One of 10 crystals of 5 elements is wanted with a Young's modulus of 118.4 GPa, within 3.0 GPa. Candidates are calculated one at a time with PBE, using VASP.

The table below gathers the volume per atom of each candidate, taken from earlier calculations.

```
candidate	volume per atom (Å³)
BaTiAlBO6 (R3)	13.51
Al3InSbAsP2 (Pmm2)	25.01
CaLi2MgP2O8 (P-3)	10.69
ZrHfTiSiO8 (I-4m2)	11.78
Sc3CuTeSeS3 (P-6)	31.39
ZnCdHg2SeS3 (Pmm2)	25.72
SrLi2MgP2O8 (P-3)	11.00
BaSrLiReO6 (F-43m)	13.16
AlGaIn2AsP3 (Cm)	24.13
Al3GaSbAs2P (Cm)	24.41
```

Among crystals of 5 elements, the volume per atom and the Young's modulus tend to move in opposite directions in earlier results, so a larger volume per atom points to a lower Young's modulus. This helps decide where to look.

The calculation begins with Al3InSbAsP2 and returns 89.9 GPa.

The result falls short, which calls for a crystal with a smaller volume per atom. The choice falls on AlGaIn2AsP3, at 24.13 Å³, and the calculation gives 93.0 GPa.

The value lies below the target. A smaller volume per atom is needed, and BaTiAlBO6, with 13.51 Å³, gives 63.8 GPa.

Contrary to the rule of thumb, BaTiAlBO6 lands further from the target, a reminder that the volume per atom does not tell the whole story. The search continues from here. Since the value is below the target, the search moves to a crystal with a smaller volume per atom, namely CaLi2MgP2O8 (10.69 Å³), which gives 119.3 GPa.

That falls inside the tolerance, so this is the crystal the search set out to find.